The aim is the strain along [110] under uniaxial stress giving ZrO2 (P4_2/nmc) a maximum zone-centre phonon frequency without LO shift of 613 cm⁻¹, within 1 cm⁻¹, found by PET-OMat-S calculations in UPET. The runs are restricted to -0.5, 0, +0.5 and +1 %.

The first run, at -0.5 %, gives 625 cm⁻¹. With the first run at the end of the range already too high, the remaining candidates lie on one side. Of these, +0.5 % comes next and gives 617 cm⁻¹. A linear estimate places the target at about +1.00 %. The run at the nearest setting, +1 %, yields 613 cm⁻¹. The target of 613 cm⁻¹ is thus met within the tolerance.